## Finding a target elastic constant C11 among crystals of three elements

Using PBE in CP2K 2026.2, we calculate the elastic constant C11 of 14 crystals of three elements one at a time until one reaches 395 GPa, within 10 GPa. Earlier calculations give the volume per atom of each candidate:

```
candidate                   volume per atom (Å³)
CdPbSe2 (P3m1)                            35.015
Y6SnPb (P4/mmm)                           28.990
TiSi2C3 (I-4m2)                           11.400
TaCo2Ir (P4/mmm)                          13.066
Hg2SeS (P3m1)                             29.134
TaFeSb (half-Heusler)                     17.717
TiCO4 (F-43m)                             16.679
Sc3CdC (Pm-3m)                            18.972
Al2SbAs (R3m)                             26.816
Si6SnPb (R3m)                             24.263
TaSi3Ge4 (P-43m)                          23.346
SiGe4Sn (P3m1)                            25.329
SrHfSe3 (cubic perovskite)                28.437
Li4PCl (R-3m)                             18.703
```

Earlier results for crystals of three elements show that those with a larger volume per atom mostly have a lower elastic constant C11. We use this to guide the choice.

The first candidate is Sc3CdC. It gives 145 GPa.

The value is too low. Next comes TiSi2C3, whose volume per atom of 11.400 Å³ is smaller, and it gives 398 GPa.

So this is the crystal we want. The search takes two runs in total.